Finding the pressure that gives Sr3SiS (P3m1) the wanted minimum direct gap

For Sr3SiS (P3m1), I look for the pressure that brings the minimum direct gap to 0.428 eV, with a tolerance of 0.008 eV. Each run is a PBEsol calculation in the unnamed code. For this question, I am limited to 0, 1, 2 and 4 GPa.

A run at 0 GPa comes first, and it yields 0.599 eV. Since I began at an extreme setting and the value was too high, every remaining candidate lies on one side of it. I therefore move to 2 GPa and obtain 0.472 eV. The direction was right and the step too small. At 4 GPa, further on, the value is 0.430 eV. That is close enough to the target of 0.428 eV, and I stop after three runs.